Calculations with EAM in LAMMPS were used to determine at which biaxial strain in the (111) plane the volume per atom of PtMo3 (Pm-3n) came to 15.873 Å³, within 0.020 Å³. The calculations were restricted to the settings -1, 0, +1 and +2 %, and no other values were accessible.

A first run was made at 0 % and gave 16.035 Å³. The value so far was too high. Since stretching a crystal usually gives it more volume, the next run used -1 %, which gave 15.882 Å³. The search was therefore finished, having reached 15.873 Å³ within the tolerance.